**Biaxial strain in the (001) plane needed to reach a target density in In5Ni2AuPd2 (Pm)**

For In5Ni2AuPd2 (Pm), the question is which biaxial strain in the (001) plane gives a density of 9.92 g/cm³, within 0.02 g/cm³. Calculations with PET-MAD-S 1.6, run in UPET 0.3.1, are used to answer it. Keep in mind that runs exist only for -2, -1, 0, +1 and +2 %, so the answer must be one of these settings.

The first run, at 0 %, gives 9.85 g/cm³.

The value so far is too low. Since stretching a crystal usually lowers its density, the next setting to try is −2 %, which gives 10.01 g/cm³.

Drawing a straight line through the last two points gives about −0.9 % for the target. The nearest setting we can use is −1 %. It gives 9.93 g/cm³.

This is close enough to 9.92 g/cm³ to stop, after three runs in total.